**Which of the crystals of space group P3m1 has the wanted maximum zone-centre phonon frequency without LO shift**

We look among 13 crystals of space group P3m1 for one with a maximum zone-centre phonon frequency without LO shift of 259.21 cm⁻¹, within 20.00 cm⁻¹. The maximum zone-centre phonon frequency without LO shift is calculated with LDA in CP2K 2026.2, one candidate after another.

We begin from the mean nearest-neighbour distance of the candidates, taken from earlier calculations and given in the table that follows.

```json
[
  {"candidate": "AlGa2As3", "mean nearest-neighbour distance (Å)": 2.43},
  {"candidate": "Zn3CdS4", "mean nearest-neighbour distance (Å)": 2.32},
  {"candidate": "GaIn3Se3S", "mean nearest-neighbour distance (Å)": 2.56},
  {"candidate": "Zn3PbS4", "mean nearest-neighbour distance (Å)": 2.35},
  {"candidate": "Ca2BiCl", "mean nearest-neighbour distance (Å)": 2.85},
  {"candidate": "Ge7C", "mean nearest-neighbour distance (Å)": 2.24},
  {"candidate": "In4Se3S", "mean nearest-neighbour distance (Å)": 2.60},
  {"candidate": "Mo2TeSe3", "mean nearest-neighbour distance (Å)": 2.55},
  {"candidate": "GaBSbP", "mean nearest-neighbour distance (Å)": 2.13},
  {"candidate": "AlSbAsP", "mean nearest-neighbour distance (Å)": 2.47},
  {"candidate": "ZnHgS2", "mean nearest-neighbour distance (Å)": 2.35},
  {"candidate": "Al3SbAs2", "mean nearest-neighbour distance (Å)": 2.47},
  {"candidate": "Al4Te2SeS", "mean nearest-neighbour distance (Å)": 2.50}
]
```

The search is guided by a trend seen in earlier results for crystals of space group P3m1, namely that those with a larger mean nearest-neighbour distance mostly have a lower maximum zone-centre phonon frequency without LO shift.

For Ge7C, the first candidate, the calculation yields 651.44 cm⁻¹. We are above the target, so a crystal with a larger mean nearest-neighbour distance comes next. For Ca2BiCl, with 2.85 Å, the value is 247.73 cm⁻¹. This value lies within the tolerance of the target, so this crystal is the one we were looking for.